Calculations with PBEsol in VASP are used to find the biaxial strain in the (0001) plane at which the volume per atom of Al2AsP (R3m) equals 22.6 Å³ to within 0.1 Å³. Only the settings 0, +1, +2 and +3 % were available for the runs.

At 0 %, the first run yields 21.7 Å³.

It is known that stretching a crystal usually gives it more volume. With the present value too low, the next run therefore uses +1 %, which yields 22.0 Å³.

A straight line through the last two runs reaches the target at about +3.0 %. The nearest available setting is +3 %, and it gives 22.6 Å³.

With this value inside the tolerance, the search is complete after three runs.